### Tuning the mean nearest-neighbour distance of GeSb2Te3Se (Pm) by varying the biaxial strain in the (001) plane

The aim of this part was to find the biaxial strain in the (001) plane at which the mean nearest-neighbour distance of GeSb2Te3Se (Pm) reached 2.8980 Å, within 0.0010 Å. To answer this, calculations were run with rev-vdW-DF2 in VASP. For this question, the available settings were -3, -2, -1 and 0 %, and each run used one of these values.

The first run, at −1 %, gave 2.9168 Å. At this point the value was too high. From physics, stretching a crystal usually moves its atoms apart. Following this, −2 % was run next and gave 2.9079 Å.

A linear estimate based on the last two runs gave about −3.1 %. The run at the nearest available setting, −3 %, gave 2.8985 Å. The result was within the tolerance, and the search ended here after three runs.

Every calculation mentioned so far is shown in the table below, listed in the order in which it was run.

```
strain (%)	mean nearest-neighbour distance (Å)
-1	2.9168
-2	2.9079
-3	2.8985
```